We want to find the strain along [001] under uniaxial stress that brings the volume per atom of YRh (CsCl type) to 18.903 Å³, give or take 0.003 Å³, using LDA in SIESTA 5.4.2. Runs can be done at -2.25, -1.5, -0.75 and 0 %, but not at any setting in between or beyond.

A first calculation at -2.25 % yields 18.816 Å³. The value we have is too low, and we know that stretching a crystal usually gives it more volume. That points us to -1.5 %. This run gives 18.858 Å³. Drawing a straight line through the last two points puts the target near -0.70 %, so we run at -0.75 %, the closest setting available, and get 18.898 Å³. We are getting closer but are not there yet. A run further on, at 0 %, gives 18.912 Å³. The target of 18.903 Å³ sits between the results of two neighbouring settings, -0.75 % and 0 %, but neither result is close enough. -0.75 % is the nearer of the two, with 18.898 Å³. Joining the two results with a straight line gives an estimate of about -0.48 %.